**Finding the pressure that gives CsK2Sb (Heusler) a chosen minimum optical phonon frequency**

At which pressure does the minimum optical phonon frequency of CsK2Sb (Heusler) come to 59.48 cm⁻¹, within 2.00 cm⁻¹? We answer this with PBEsol calculations in VASP. The search is limited to the settings 0, 1.5, 3, 4.5 and 6 GPa.

A run at 0 GPa comes first. It returns 50.17 cm⁻¹. An extreme setting was tried first. The value there is too low. Only one direction is left open. Setting 1.5 GPa is run next. It yields 59.51 cm⁻¹. The result is close enough to 59.48 cm⁻¹. No further run is needed.